# Matching a target substitution energy within tin-doped crystals

Target: a substitution energy of 1.0 eV, within 0.2 eV, among 11 tin-doped crystals. Candidates are computed in turn with PBEsol in VASP 6.6.1. The distance to the site's neighbours of every candidate is known from earlier calculations and listed below.

| candidate | crystal structure | defect | mean distance to neighbours (Å) |
|---|---|---|---|
| Al4CuPt | I422 | Sn-doped, cell of 24 atoms | 3.04 |
| Al2In4Sb3As3 | P3m1 | Sn-doped, cell of 36 atoms | 2.67 |
| AlInO3 | R32 | Sn-doped, cell of 40 atoms | 2.13 |
| TiH2 | fluorite | Sn-doped, cell of 48 atoms | 2.54 |
| Hf4CN3 | Pm-3m | Sn-doped, cell of 32 atoms | 2.36 |
| Ba2Ge | Pnma | Sn-doped, cell of 24 atoms | 3.60 |
| Al4As3P | R3m | Sn-doped, +3% biaxial strain in the (0001) plane, cell of 32 atoms | 2.62 |
| AlInSbP | R3m | Sn-doped, cell of 28 atoms | 2.69 |
| InAgAu | half-Heusler | Sn-doped, cell of 24 atoms | 2.74 |
| InAlN2 | I-42d | Sn-doped, +1.2% biaxial strain in the (001) plane, cell of 32 atoms | 2.14 |
| CaCd2P2 | P-3m1 | Sn-doped, cell of 30 atoms | 2.90 |

Earlier results for tin-doped crystals show that a larger distance to the site's neighbours mostly goes with a lower substitution energy, which guides the choice.

Starting with Sn-doped Ba2Ge, the calculated substitution energy is -0.3 eV. The result is too low. Next comes Sn-doped Al4CuPt, whose distance to the site's neighbours is smaller (3.04 Å). It gives 0.5 eV. Linear estimate: a distance to the site's neighbours of about 2.69 Å. Nearest remaining candidate Sn-doped AlInSbP (2.69 Å), result 0.5 eV. Since the result falls short of the target, the next candidate is chosen with a smaller distance to the site's neighbours. This is Sn-doped Al4As3P, with a distance to the site's neighbours of 2.62 Å, and its calculation yields 1.4 eV. The result is too high. Next comes Sn-doped Al2In4Sb3As3, whose distance to the site's neighbours is larger (2.67 Å). It gives 0.9 eV. The result meets the target of 1.0 eV, which ends the search with this crystal.